Which of these 14 films with (001) faces has an ionisation energy of 5.043 eV, within 0.100 eV? I calculate the ionisation energy one candidate at a time, with r2SCAN in GPAW. All structures had been relaxed with PBE first. The band gap of every candidate is already known from earlier calculations. I list them here.

```
candidate         crystal structure                     film  band gap (eV)
CdSe2(001)                     Pa-3                   13.5 Å           1.00
SiO2(001)                    rutile                    8.1 Å           3.30
TiO2(001)                  P4_2/mnm                    5.9 Å           3.10
MgS(001)                          –  10 Å, Mg at the surface           3.59
KF(001)                   rock salt                   13.6 Å           5.97
Mg3Si3Se2O7(001)                  –   7 Å, Se at the surface           1.46
ScN(001)                  rock salt                    6.8 Å           0.57
GeSn(001)                      Pmma          6.3 Å, H-capped           0.83
Rb5H4Cl(001)                 I4/mmm                    6.2 Å           3.37
AgBr(001)                 rock salt                    5.8 Å           1.81
GeO2(001)                  P4_12_12                   11.0 Å           2.56
Si(001)                     diamond         17.8 Å, H-capped           1.12
Ge(001)                     diamond         13.0 Å, H-capped           0.98
CsGaS2(001)                    C2/c                   16.6 Å           3.10
```

Previous results for films with (001) faces link band gap and ionisation energy. Those with a larger band gap mostly have a higher ionisation energy, and I choose on that basis.

MgS(001) comes first. It gives 5.861 eV. Too high. Moving to a smaller band gap, the next choice is GeO2(001) (2.56 eV), which yields 8.501 eV. The result for GeO2(001) moved away from the target, against the rule of thumb. So the band gap is not all that counts. I continue. We need to bring the value down, so the next crystal should have a smaller band gap. We pick ScN(001) (0.57 eV) and get 3.671 eV. A straight line through the last two results puts the target at a band gap of about 1.14 eV. Of those left, Si(001) comes nearest, at 1.12 eV. It gives 5.006 eV. This crystal fits, which ends the search.